Locating a chosen shear modulus within crystals that contain magnesium

Among 9 crystals that contain magnesium, I searched for one whose shear modulus equals 47.03 GPa to within 2.00 GPa, using MACE-MPA-0 calculations in MACE 0.3.16, one candidate at a time. The table below gives the mean nearest-neighbour distance of every candidate, taken from earlier calculations.

```
candidate   structure  mean nearest-neighbour distance (Å)
MgPbSeS          Pmm2                               2.6702
Mg2In2HgPb         Pm                               3.1020
MgZnCd2O4          P1                               2.0516
MgCd2SnO4        Pmm2                               2.0958
Lu4MgZnPd2       R-3m                               2.9891
MgHf2O5          Cmcm                               2.0321
MgZnSi2O6        C2/c                               1.7131
MgZrO3            R-3                               2.0631
Sr2MgBiO6       Fm-3m                               2.2349
```

For crystals that contain magnesium, earlier calculations show that the shear modulus mostly falls as the mean nearest-neighbour distance rises: a larger mean nearest-neighbour distance usually comes with a lower shear modulus. This guided my choice.

1. The shear modulus of MgZrO3, the first candidate, is 68.79 GPa.
2. Since the result exceeds the target, the next candidate has a larger mean nearest-neighbour distance. I took MgPbSeS (2.6702 Å) and obtained 16.76 GPa.
3. The last two results, joined by a straight line, point to a mean nearest-neighbour distance of about 2.3170 Å. Among those left, Sr2MgBiO6 is closest, at 2.2349 Å. It yields 50.66 GPa.

The closest value I obtained was 50.66 GPa, for Sr2MgBiO6. Taken together with the rule used to guide the search, the results so far place the mean nearest-neighbour distance of the wanted crystal between 2.2349 Å and 2.6702 Å. Because none of the remaining untried candidates lies in that window, the search ends here without a match.